The ionisation energy of 10 films with (110) faces that contain tellurium is calculated one by one with HSE06 (VASP) until one reaches 6.4 eV within 0.1 eV. Geometry from a prior relaxation with PBE. Known values of band gap from previous calculations, per candidate:

```
candidate        crystal structure                     film  band gap (eV)
Ga2Ag2TeS3(110)                  –   8 Å, Te at the surface          2.617
BaTe(110)                rock salt                    7.5 Å          1.572
Sn4PbTe5(110)               I4/mmm                    9.7 Å          0.780
ZnTe(110)              zinc blende                    6.5 Å          2.457
Zn3TeSe2(110)                    –  12 Å, Te at the surface          2.269
MgTe(110)              zinc blende                   16.1 Å          3.212
GaCuTe2(110)                 I-42d                    8.6 Å          1.672
LiInTe2(110)                 I-42d                    9.2 Å          2.435
HgTe(110)              zinc blende                    7.0 Å          1.326
Si7Te2S12(110)                   –  14 Å, Te at the surface          2.503
```

For films with (110) faces that contain tellurium, earlier results give a trend: where the band gap is larger, the ionisation energy is mostly higher. The choice of candidates follows this. First candidate: Sn4PbTe5(110). Ionisation energy: 4.5 eV. To bring the result up, Si7Te2S12(110) is calculated next, with a larger band gap of 2.503 eV. It gives 6.4 eV. This crystal fits. No further candidates checked.